## Finding the strain along [0001] under uniaxial stress that gives SiC (P6_3mc) the right volume per atom

This search looks for the strain along [0001] under uniaxial stress that brings the volume per atom of SiC (P6_3mc) to 10.094 Å³, to within 0.010 Å³, using MEAM in LAMMPS. Runs are available at -3, -2, -1 and 0 % and at no other settings.

The first run, at 0 %, gives 10.351 Å³. It is known that stretching a crystal usually gives it more volume. Since the value found so far is too high, the search shifts accordingly to −1 %, where the result is 10.262 Å³. On a linear estimate, the target lies at about −2.9 %. The nearest setting that can be used is −3 %, and it gives 10.091 Å³. The result sits close enough to the target to count as a hit, and the search finishes after three runs.